## The mean nearest-neighbour distance of crystals of space group P4/mmm and a search for a target value

The question here is which of 12 crystals of space group P4/mmm has a mean nearest-neighbour distance of 2.525 Å, within 0.030 Å. The mean nearest-neighbour distance is calculated one candidate at a time with CHGNet 0.3.0 in the chgnet package.

For every candidate, the mean atomic mass is already available, as shown below.

| candidate | mean atomic mass (u) |
|---|---|
| CsGaRu2O6 | 50 |
| BaCaTi2O6 | 37 |
| LaScAl2O6 | 33 |
| Pb2SeS | 131 |
| Al2CoPt | 77 |
| CuAu | 130 |
| PdPt | 151 |
| CoSnPF | 57 |
| AuPd | 152 |
| ScAlBi2O6 | 59 |
| BaHfAl2O6 | 47 |
| TaAlGe2O6 | 45 |

Earlier results for crystals of space group P4/mmm show that those with a higher mean atomic mass mostly also have a larger mean nearest-neighbour distance. This was used to guide the choice of candidates.

The search starts with LaScAl2O6, which gives 1.999 Å.

The result lies below the target, so Al2CoPt is tried next, as its mean atomic mass is higher (77 u). It gives 2.536 Å.

The result is within the tolerance, which means this crystal is the answer, found after two runs.